Finding the thickness of a film with (110) faces that gives Ba3ZnP2S (P4/mmm) a chosen minimum direct gap

This search looks for the thickness of a film with (110) faces that gives Ba3ZnP2S (P4/mmm) a minimum direct gap of 1.081 eV, to within 0.020 eV. Each run is an HSE06@PBE calculation in GPAW. The geometries come from an earlier relaxation with PBE. The possible settings are 6.6, 9.9, 13.2 and 16.5 Å. Values between them were not calculated.

The first run, at 16.5 Å, gives 1.039 eV. A result that is too low at an extreme setting leaves settings on one side only. The search therefore continued with 13.2 Å. This run gave 1.091 eV. The value is within the tolerance of the target, so the search stopped.